Runs with PBEsol in VASP were made to find the share of Cd replaced by Hg at which CdSe (wurtzite) had a lattice parameter a of 4.3071 Å, within 0.0020 Å. The workflow allowed runs at 0, 16.7, 66.7 and 83.3 % and at no other settings.

The search began at 66.7 %, which gave 4.3308 Å. The result was too high. With only one point, the direction was unknown, so 16.7 % was tried next, and it gave 4.3134 Å.

The last step had gone the right way but not far enough, so the next run was made at 0 %, further on. It gave 4.3080 Å. The tolerance was met at this point, and the search ended.